This section follows a search for the share of Se replaced by S at which the lattice parameter a of Li2Se (antifluorite) equals 5.9641 Å within 0.0200 Å, using MACE-MPA-0 in MACE 0.3.16. The calculations can only be run at the following settings: 0, 25, 50, 75 and 100 %.

We start at 0 % and obtain 6.0497 Å. Since the first run, made at the end of the range, gave a value that was too high, every setting that could lower it lies on the same side. We take 50 % next and find 5.8909 Å.

The linear estimate from the last two runs is about 27 %. The nearest available setting is 25 %, and there the value is 5.9713 Å. The result therefore meets the target of 5.9641 Å within the tolerance, and we end the search.